### Picking out one of the crystals that contain silicon by its Young's modulus

Suppose we want a crystal with a Young's modulus of 126.2 GPa, give or take 10.0 GPa, among 10 crystals that contain silicon. We calculate the Young's modulus of the candidates one by one with PBEsol, using the unnamed plane-wave code.

Earlier calculations already give the volume per atom of each candidate, as listed in the following table.

\begin{tabular}{lrr}
\hline
candidate & structure & volume per atom (Å³) \\
\hline
HfTi2NiSi4 & Pm & 14.764 \\
NiMoSi & half-Heusler & 14.170 \\
TaNiSi4 & R-3m & 14.631 \\
SiSn & C2/m & 26.678 \\
TiNb2Si2 & P4/mbm & 15.276 \\
Li2HgSiSe4 & Aem2 & 23.907 \\
Si3GeO8 & C2 & 14.697 \\
Ca6SiGeO2 & P4/mmm & 20.285 \\
ZnAu2SiSe2S2 & C2 & 21.624 \\
Si3SnO8 & Immm & 8.924 \\
\hline
\end{tabular}

A useful guide here comes from earlier results for crystals that contain silicon. In these, a larger volume per atom is mostly found together with a lower Young's modulus, and we chose candidates accordingly.

1. The calculation for SiSn, the first candidate, gives 94.5 GPa.
2. That is too low. The next candidate should have a smaller volume per atom, so we choose ZnAu2SiSe2S2, with 21.624 Å³, and obtain 50.9 GPa.
3. The result for ZnAu2SiSe2S2 moved away from the target, against the rule of thumb. So the volume per atom is not all that counts, and we continue the search. Since we are below the target, we look for a smaller volume per atom. For Ca6SiGeO2 it is 20.285 Å³, and the result is 126.2 GPa.

This crystal fulfils the target of 126.2 GPa. It is the one we were looking for, found after three runs.